We looked for the strain along [110] under uniaxial stress that brings the volume per atom of Mg2GaCuSe4 (I-42m) to 24.842 Å³, with a tolerance of 0.010 Å³, using PET-OMat-S in UPET. Only the settings 0, +0.8, +1.6 and +2.4 % were possible for the runs.

The run at 0 % comes out at 24.692 Å³. So far the value is too low. We know that stretching a crystal usually gives it more volume, so the next step was +0.8 %, which gave 24.772 Å³. A straight line through the last two runs reaches the target at about +1.50 %. The nearest setting we can use is +1.6 %, and it gives 24.846 Å³. That is within the tolerance, so the search stops here.